Calculations with MACE-MPA-0 in MACE 0.3.16 were used to find at which pressure the lattice parameter a of AlNiCu (Imma) came to 4.630 Å, within 0.003 Å. At no setting other than 0, 1.5, 3, 4.5 and 6 GPa was a run possible.

A first calculation at 0 GPa yielded 4.639 Å. 3 GPa was tried next and gave 4.611 Å. It had been chosen because the value was too high and because pressure usually shortens the lattice parameters. From the last two runs, a linear estimate placed the target at roughly 1.0 GPa. The nearest setting available was 1.5 GPa, which gave 4.624 Å. Neither 0 GPa nor 1.5 GPa gave a result within the tolerance, although the two settings were neighbours and their results enclosed the target of 4.630 Å. Of the two, 1.5 GPa was closer, with 4.624 Å. The target would have been reached at about 0.9 GPa on a straight line between them.